CsRe2BiO8 (P-3m1): solving for the biaxial strain in the (0001) plane that yields a given volume per atom

At what biaxial strain in the (0001) plane does CsRe2BiO8 (P-3m1) reach a volume per atom of 21.947 Å³, to within 0.040 Å³? To find out, we run PET-OMAD-S calculations in UPET at several settings. Calculations are possible at -3, -1.5, 0, +1.5 and +3 %, and at no other settings.

The first run, at -1.5 %, gives 22.062 Å³.

So far the value is too high, and stretching a crystal usually gives it more volume. That points to -3 % as the next setting, and it gives 21.929 Å³. The result falls within the tolerance, which completes the search.